To find which of 8 point defects in crystals that contain silicon reaches a maximum gap near the Fermi level of 4.257 eV, to within 0.100 eV, the candidates go through HSE06 calculations in the unnamed code one at a time. Each candidate's distance to the site's neighbours has been calculated before. The values are as follows.

| candidate | crystal structure | defect | mean distance to neighbours (Å) |
|---|---|---|---|
| Si6Ge3Sn | Imm2 | P-doped, cell of 30 atoms | 2.3601 |
| SiO2 | P3_221 | Mg-doped, cell of 27 atoms | 1.9106 |
| CdSiP2 | I-42d | Se-doped, cell of 40 atoms | 2.6631 |
| Ni2SiO4 | spinel | Pt-doped, cell of 28 atoms | 2.2208 |
| AlSiP3 | Pnma | Sb-doped, cell of 40 atoms | 2.5145 |
| SiN2 | Pa-3 | Se-doped, cell of 48 atoms | 2.0544 |
| ZnSiN2 | Pna2_1 | Sn-doped, cell of 32 atoms | 2.0061 |
| CdSiSnO5 | C2/c | In-doped, cell of 32 atoms | 2.0142 |

Within point defects in crystals that contain silicon, earlier results link a larger distance to the site's neighbours to a smaller maximum gap near the Fermi level in most cases. That link steers the choice. The first candidate is P-doped Si6Ge3Sn, with a maximum gap near the Fermi level of 0.203 eV. The result is too low. Aiming higher, we pick a candidate with a smaller distance to the site's neighbours, namely Mg-doped SiO2 with 1.9106 Å, and obtain 4.276 eV. That matches the target of 4.257 eV within the tolerance, so the search ends with this crystal.